Selecting one of the crystals of space group Cmcm that contain sulfur by its lattice parameter a

The problem is to find which of 8 crystals of space group Cmcm that contain sulfur has a lattice parameter a of 3.321 Å, within 0.040 Å. The lattice parameter a is calculated with MACE-MPA-0+D3(BJ) in MACE 0.3.16, for one candidate at a time. Each candidate's mean atomic mass is known already, and the table below lists it.

```
candidate  mean atomic mass (u)
TiS5                         35
AgAuS                       112
NaY2CuS4                     49
SnS                          75
CuBiSCl2                     75
CuAgS                        68
LiAgS                        49
CaIrS2O                      62
```

Among crystals of space group Cmcm that contain sulfur, a higher mean atomic mass has mostly gone together with a larger lattice parameter a in earlier results. We use this tendency to choose among the candidates.

Starting with CuBiSCl2, we obtain 4.029 Å. As the result is too high, we proceed to TiS5, whose mean atomic mass of 35 u is lower. The calculation gives 3.302 Å. This crystal is therefore the one sought, and the search ends here.